**Search among crystals of space group C222_1 for a specified formation energy**

This memo reports a search among 14 crystals of space group C222_1 for one with a formation energy of -0.555 eV/atom, to within 0.080 eV/atom. Candidates are calculated one after another with PBEsol using GPAW 26.7.0.

For each candidate, the mean nearest-neighbour distance is already known from earlier calculations:

```
candidate  mean nearest-neighbour distance (Å)
CsLaSi4                                  2.675
BaCaSi4                                  2.641
K4ZnSb2                                  3.074
RbLaSi4                                  2.658
Na2ZnGeO4                                1.924
Zn5TeSeS3                                2.379
K4ZnBi2                                  3.143
AlIn2As3                                 2.520
SiCO4                                    1.427
SnSiO4                                   1.693
Si3GeC2                                  1.993
K4ZnP2                                   2.831
Na2ZnPbO4                                2.048
Na2ZnSiO4                                1.846
```

As earlier results for crystals of space group C222_1 show, a larger mean nearest-neighbour distance usually means a higher formation energy. Candidates are chosen with this in mind.

Run 1: Na2ZnPbO4, with -1.295 eV/atom.

Too low. Moving to a larger mean nearest-neighbour distance, the next candidate is AlIn2As3 (2.520 Å), which gives -0.277 eV/atom.

On a linear estimate, the target corresponds to a mean nearest-neighbour distance of about 2.391 Å. Running Zn5TeSeS3, the closest remaining candidate at 2.379 Å, gives -0.681 eV/atom.

After three runs, the search ends without a candidate. The guiding rule and the data collected place the required mean nearest-neighbour distance between 2.379 Å and 2.520 Å, and no remaining untried candidate lies there. Closest result: Zn5TeSeS3, with -0.681 eV/atom.